The aim here is to find the biaxial strain in the (001) plane at which Ti3Al2Ni3 (Pm) has a density of 5.748 g/cm³, to within 0.006 g/cm³, using SevenNet-0 in SevenNet. We can run calculations at -1, 0, +1 and +2 %, and at no other settings.

Our first run is at 0 % and gives 5.708 g/cm³. So far the value is too low. Since stretching a crystal usually lowers its density, the next run moves to the side that this points to, with -1 %, and gives 5.746 g/cm³. This meets the tolerance, and the search ends here, having taken two runs in total.